Screening of crystals that contain platinum for a chosen formation energy

Using VASP 6.6.1 with PBE+U, formation energy is calculated candidate by candidate to find which of 11 crystals that contain platinum reaches −0.368 eV/atom within 0.080 eV/atom.

The mean atomic mass of each candidate is already known and listed below.

<table>
<tr><th>candidate</th><th>mean atomic mass (u)</th></tr>
<tr><td>RbMnPtF5 (Imma)</td><td>53.81</td></tr>
<tr><td>EuAlIn6Pt2 (I4/mmm)</td><td>125.80</td></tr>
<tr><td>Ba3VPtO6 (R-3c)</td><td>68.55</td></tr>
<tr><td>Mn4Fe3PtO12 (P-1)</td><td>38.72</td></tr>
<tr><td>EuNiPt2Ge2 (P6_3/mmc)</td><td>124.35</td></tr>
<tr><td>Mn2In6PtO8 (Fm-3m)</td><td>65.99</td></tr>
<tr><td>Gd4MgPt (F-43m)</td><td>141.40</td></tr>
<tr><td>Cr2PtO5 (Cmcm)</td><td>47.38</td></tr>
<tr><td>GdPt3Ru3As4 (P-6m2)</td><td>122.31</td></tr>
<tr><td>Ba2VPtO6 (Fm-3m)</td><td>61.67</td></tr>
<tr><td>GdMg2Cd2Pt (P-62m)</td><td>104.29</td></tr>
</table>

For crystals that contain platinum, earlier results show that a higher mean atomic mass mostly goes with a higher formation energy. This trend guides the choice of the next candidate. We begin with Mn4Fe3PtO12, obtaining −1.677 eV/atom. Since the value is too low, GdMg2Cd2Pt is tried next, having a higher mean atomic mass of 104.29 u. It yields −0.458 eV/atom. A higher mean atomic mass is needed, and GdPt3Ru3As4 (122.31 u) is calculated next, returning −0.395 eV/atom. Matching the target of −0.368 eV/atom, this crystal is the one sought, found after three runs.